Which of 8 crystals that contain barium has a minimum direct gap of 2.7 eV, within 0.1 eV? The minimum direct gap is calculated with PBEsol in VASP 6.6.1, one candidate at a time. Previous calculations provide the following volume per atom for the candidates.

| candidate | structure | volume per atom (Å³) |
|---|---|---|
| Ba2TaBiO6 | R-3 | 15.7 |
| BaCaScNbO6 | R3 | 13.1 |
| Ba3Hf2TiO9 | P-3m1 | 13.7 |
| Ba2Nb2O7 | Cmc2_1 | 14.5 |
| BaSrHf2O6 | Cmmm | 13.9 |
| Ba2PbP2 | Cmc2_1 | 31.2 |
| BaSrGa4Te8 | C2 | 32.7 |
| BaZr2PbS6 | P4/mmm | 24.4 |

Earlier results for crystals that contain barium show that those with a larger volume per atom mostly have a smaller minimum direct gap. This guides the choice of candidates.

First, Ba2TaBiO6 is calculated. Result: 2.5 eV.

Below target, so the next candidate is Ba2Nb2O7, with a smaller volume per atom of 14.5 Å³. It gives 2.7 eV.

The crystal meets the criterion, so no further candidate is needed. Total: two runs.